The aim is the share of Nb replaced by Fe giving Nb (bcc) a lattice parameter a of 3.1462 Å, within 0.0200 Å, found by PBEsol calculations in Quantum ESPRESSO. The runs are restricted to 0, 25, 50, 75 and 100 %.

The first run, at 75 %, gives 2.9097 Å. As the value is too low and the trend unknown, a second run at 50 % yields 3.0298 Å.

By a straight line through the two latest runs, the target lies at about 26 %, so 25 % is next, giving 3.1364 Å. As this lies within the tolerance, no further runs are needed. The search took three runs.

The runs are tabulated below in order of execution.

\begin{tabular}{lr}
\hline
share replaced (\%) & a (Å) \\
\hline
75 & 2.9097 \\
50 & 3.0298 \\
25 & 3.1364 \\
\hline
\end{tabular}